**Finding the thickness of a film with (001) faces at which W (bcc) reaches a target mean nearest-neighbour distance**

Calculations with PET-OMAD-S in UPET 0.3.1 were used to determine the thickness of a film with (001) faces at which W (bcc) attains a mean nearest-neighbour distance of 2.6953 Å, within 0.0040 Å. Only the settings 6.4, 11.2, 15.9 and 20.7 Å are accessible in the present set of runs.

The first run, at 15.9 Å, gives 2.6829 Å. A second run at 20.7 Å, made because the first value was too low and the direction not yet known, yields 2.6949 Å. With 2.6949 Å at 20.7 Å, the search ends after two runs.